Sought: the biaxial strain in the (0001) plane at which HfVN2 (P-6m2) has a maximum zone-centre phonon frequency without LO shift of 657.1 cm⁻¹, within 1.0 cm⁻¹. Calculated with PBEsol in VASP. The settings open to calculation are -1.2, 0, +1.2 and +2.4 %, and no others.

A first run at 0 % yields 674.1 cm⁻¹. The result lies above the target, and a single run gives no direction. The run at -1.2 % gives 685.2 cm⁻¹. A linear estimate through the last two results gives about +1.8 %. Nearest available is +2.4 %: 656.7 cm⁻¹. That is close enough to the target, so the search stops here.